It is asked which of 16 crystals that contain rubidium has a transverse speed of sound of 1.619 km/s, within 0.040 km/s. The transverse speed of sound is calculated with PBEsol in VASP for one candidate at a time. Values of the volume per atom are available from earlier calculations for all candidates and are summarised in the following table.

| candidate | volume per atom (Å³) |
|---|---|
| Rb4IBr3 (Pm-3m) | 42.538 |
| RbKCd2F6 (Fm-3m) | 17.147 |
| RbK3Br4 (Pm-3m) | 36.596 |
| Rb3BrCl2 (P-3m1) | 36.648 |
| RbO (P6_3/mmc) | 20.515 |
| Rb4ICl3 (Pm-3m) | 39.205 |
| Rb3KBr4 (Pm-3m) | 39.029 |
| Cs3RbBr4 (Im-3m) | 37.373 |
| RbNbS3 (Amm2) | 23.541 |
| RbLiS (P4/nmm) | 22.861 |
| CsRb3Br4 (Pm-3m) | 42.030 |
| Rb2MoO4 (spinel) | 19.311 |
| RbK2Au3Sb2 (R3m) | 30.548 |
| CsRbLiInCl6 (F-43m) | 26.207 |
| RbMgSb (P4/nmm) | 33.291 |
| CsRbCd2Br6 (Fm-3m) | 32.765 |

Earlier results for crystals that contain rubidium show that those with a larger volume per atom mostly have a lower transverse speed of sound. This is used to guide the choice of candidates.

As the first candidate, CsRbLiInCl6 is taken. Its transverse speed of sound comes out as 1.949 km/s. This result is too high, so a crystal with a larger volume per atom is taken next: RbMgSb, with a volume per atom of 33.291 Å³. It gives 1.901 km/s. A crystal with a larger volume per atom is needed because the last value is too high. The choice falls on Rb4ICl3 (volume per atom 39.205 Å³), which gives 1.535 km/s. A straight line through the last two results places the target at a volume per atom of about 37.848 Å³. Of the candidates left, Cs3RbBr4 comes nearest, with 37.373 Å³, and it gives 1.464 km/s. The calculation for Cs3RbBr4 leads away from the target, contrary to the rule of thumb. Other factors besides the volume per atom must be involved, and the search is resumed. To raise the result, a crystal with a smaller volume per atom is required, and RbK3Br4, with 36.596 Å³, is selected. It gives 1.617 km/s. The target of 1.619 km/s is met within the tolerance, and the search among the crystals ends here.